The aim is to find, among 14 crystals that contain gallium, one with a maximum zone-centre phonon frequency without LO shift of 594.3 cm⁻¹, give or take 20.0 cm⁻¹. Candidates are calculated one by one with rev-vdW-DF2 in CP2K 2026.2.

The table below shows each candidate's volume per atom, as found in earlier calculations.

| candidate | volume per atom (Å³) |
|---|---|
| LiGaS2 (I-42d) | 20.238 |
| YGa3 (Cu3Au type) | 19.493 |
| GaGe2SbTe5 (R3m) | 30.257 |
| GaAuTe2 (I-42d) | 31.235 |
| GaInSbAs (Pmm2) | 29.944 |
| Ga3CuAs2Se2 (P-4m2) | 23.268 |
| Ga2InSb3 (Imm2) | 32.173 |
| ScGaN2 (R-3m) | 10.557 |
| GaAu2 (I4/mmm) | 17.335 |
| GaInSbP (Pmm2) | 28.208 |
| LiGaTe2 (R3m) | 30.224 |
| GaRu (CsCl type) | 13.877 |
| GaAlN2 (R-3m) | 9.107 |
| YGa2N3 (Immm) | 11.592 |

For crystals that contain gallium, earlier data suggest the volume per atom and the maximum zone-centre phonon frequency without LO shift mostly move in opposite directions: a larger volume per atom usually means a lower maximum zone-centre phonon frequency without LO shift. This steers the search. Candidate one is GaAuTe2, and it gives 179.6 cm⁻¹. Since the value falls short, we turn to ScGaN2, with a smaller volume per atom of 10.557 Å³. The result is 626.1 cm⁻¹. Joining the last two results with a straight line suggests a volume per atom near 12.030 Å³. Among those left, YGa2N3 is nearest with 11.592 Å³. It comes out at 580.5 cm⁻¹. This crystal meets the target, so the search is done.